**SnO2 (rutile): biaxial strain in the (100) plane required for a target band gap**

The question is at which biaxial strain in the (100) plane the band gap of SnO2 (rutile) reaches 1.960 eV, within 0.020 eV. Calculations with r2SCAN in VASP answer it. Calculations are available only at -2.25, -1.5, -0.75 and 0 %.

The initial run at -2.25 % yields 2.030 eV. The first run, at the extreme end of the available settings, gives a value above the target, so only the settings on one side remain. The next is -0.75 %, which gives 1.823 eV. A straight line through the last two runs reaches the target at about -1.74 %. The nearest available setting, -1.5 %, gives 1.921 eV. The search ends without a match. The settings -2.25 % and -1.5 % are neighbours whose results bracket the target of 1.960 eV, though both miss the tolerance. The closest result is that of -1.5 %, at 1.921 eV, and a linear estimate puts the target at about -1.77 %.

Each run described above appears in the table below, in the order carried out.

| strain (%) | band gap (eV) |
|---|---|
| -2.25 | 2.030 |
| -0.75 | 1.823 |
| -1.5 | 1.921 |